It is asked at which biaxial strain in its plane the band gap of ZnSn3O4 (single layer) reaches 3.430 eV, within 0.008 eV. The question is answered by calculations with HSE06@PBE in GPAW. All calculations were performed on structures that had been relaxed with PBEsol beforehand. The settings open to calculation are restricted to 0, +1.5, +3 and +4.5 %.

A first calculation is made at 0 %, giving 3.462 eV.
The first run was made at the outermost setting available, and the value it gave lies above the target. Only settings on one side therefore remain, and the next run is made at +3 %, which gives 3.374 eV.
A straight line through the last two runs reaches the target at about +1.1 %. The nearest available setting is +1.5 %, which gives 3.433 eV.
Since this falls within the tolerance, the search is complete, three runs having been made.